At which shear strain between [010] and [001] does the mean nearest-neighbour distance of HfGe2 (Cmcm) reach 2.661 Å, to within 0.002 Å? We answer this with PBEsol calculations in GPAW. Runs are possible only at the following settings: 0, +1.5, +3 and +4.5 %.

Our first run is at 0 %. It yields 2.672 Å.

An extreme setting was used first, and the result was too high. The remaining candidates all lie on one side of it. Next is +1.5 %, with a result of 2.660 Å. This meets the target of 2.661 Å within the tolerance, so no further runs are needed. In total the search took two runs.